This search looks for the strain along [100] under uniaxial stress that brings the density of Nb2Mo3 (C2/m) to 9.536 g/cm³ within 0.004 g/cm³, using the unnamed plane-wave code with r2SCAN. Calculations are possible at -1, 0, +1 and +2 %, and at no other settings.

At -1 %, the first calculation comes out at 9.590 g/cm³. The current result is too high. It is known that stretching a crystal usually lowers its density, so the search continues with +1 %. This gives 9.535 g/cm³. This is within the tolerance of the target, so the search stops here.